## Locating a target mean nearest-neighbour distance for AlIn3N4 (Cm) by varying the biaxial strain in the (001) plane

To find the biaxial strain in the (001) plane that brings the mean nearest-neighbour distance of AlIn3N4 (Cm) to 2.042 Å within 0.001 Å, a series of TPSS calculations was run in VASP 6.6.1. Calculations are, however, available only at -1.5, -0.75, 0, +0.75 and +1.5 %, so the answer must be drawn from these settings alone.

The calculation at 0 % returns 2.032 Å.

It is known that stretching a crystal usually moves its atoms apart. As the result obtained so far is too low, the search moves accordingly to +1.5 %, where the value is 2.042 Å. With the target met to within the tolerance, nothing further is required.